Finding the share of Zn replaced by Hg at which MgZn3Cd2O6 (Cm) reaches a target density

To find out at which share of Zn replaced by Hg the density of MgZn3Cd2O6 (Cm) equals 5.69 g/cm³ to within 0.10 g/cm³, a series of PBEsol calculations was run in VASP 6.6.1. Only the settings 0, 33.3, 66.7 and 100 % were available for the runs.

At 100 %, the first calculation gives 8.14 g/cm³. Run one used an end setting and came out too high. That leaves settings on one side only. Next is 66.7 %, which gives 7.45 g/cm³. Since the last change moved the value the right way but not far enough, I went further to 33.3 %, where the result is 6.66 g/cm³. The last step went in the right direction but not far enough, so the next run was made further on at 0 %, which gives 5.66 g/cm³. As this falls within the allowed deviation from 5.69 g/cm³, the search stopped here, having taken four runs in total.